Finding the share of S replaced by Se that gives LiGaS2 (I-42d) a target mean nearest-neighbour distance

For LiGaS2 (I-42d), we look for the share of S replaced by Se at which the mean nearest-neighbour distance comes to 2.3307 Å within 0.0060 Å. All runs use PBEsol and are done in VASP. Runs can be done at 0, 25, 50, 75 and 100 %, but not at any setting in between or beyond.

The first run, at 0 %, gives 2.3115 Å. The value from the first run, taken at one end of the settings, is too low. Settings on one side are all that is left to try. Next comes 25 %, giving 2.3276 Å. That meets the target of 2.3307 Å. The search is complete after two runs.